This example asks at which thickness of a film with (001) faces the density of states near the Fermi level of ZrNi (Cmcm) equals 0.96 states/eV per atom, to within 0.01 states/eV per atom. We answer it by calculations in FLEUR MaX-R8.1 with PBE. Calculations are available only at the following settings: 6.1, 8.1, 10.2 and 12.2 Å.

A first run at 12.2 Å yields 0.85 states/eV per atom. Since the first run already sat at one end of the range of settings and its value was too low, the remaining candidates all lie on one side of it. Of these, 10.2 Å comes next, and it gives 0.87 states/eV per atom. We are closer now, though not yet there, so we go on in the same direction to 8.1 Å. This gives 0.97 states/eV per atom. The search therefore ends after three runs, since the result is within the tolerance.